At which number of layers does the minimum direct gap of LiHO (P4/nmm) come to 4.665 eV, within 0.005 eV? This is determined here by calculations with r2SCAN+D4, carried out in VASP 6.6.1. All crystals were first relaxed with r2SCAN+D3(BJ), and the calculations were then performed on the relaxed structures. Runs can be performed at 1, 2, 3 and 4 layers, and at no settings in between.

The first run, at 1 layer, gives 4.719 eV.

The opening run sat at one end of the available settings, and the value it produced was too high. The remaining candidates all lie on one side, so 2 layers comes next. Its result is 4.665 eV.

The result lies within the tolerance, and the search is complete after two runs.